Adjusting share of Pt replaced by Au to obtain a given density for Pt (fcc)

Using SevenNet with SevenNet-0, I determine at which share of Pt replaced by Au the density of Pt (fcc) is 20.602 g/cm³, to within 0.090 g/cm³. The protocol allows runs at 0, 25, 50 and 75 % and at no other settings.

At 50 %, the first calculation yields 19.355 g/cm³. The value is too low, but I do not yet know the direction. At 75 %, I obtain 18.748 g/cm³. Since the last step moved away from the target, I turn to 25 %. The result is 19.974 g/cm³. The direction was right, but the step too short. At 0 %, further on, the result is 20.567 g/cm³. This is close enough to 20.602 g/cm³, so no further run is needed.